**Finding the isotropic strain at which Ru (hcp) reaches a target pressure**

The aim here is to find the isotropic strain at which the pressure of Ru (hcp) equals -20.4 GPa to within 1.0 GPa. The calculations use r2SCAN as implemented in the unnamed plane-wave code. Calculations are available only at +0.5, +1, +1.5, +2, +2.5 and +3 %.

A first calculation at +1.5 % yields -13.5 GPa. It is known that compressing the lattice raises the pressure. Given a result that is too high, the search continued with +2 %, which gave -17.3 GPa. A straight line through the previous two results crosses the target at about +2.41 %. Taking the nearest available setting, +2.5 %, yields -20.9 GPa. The value falls within the tolerance, which ends the search after three runs.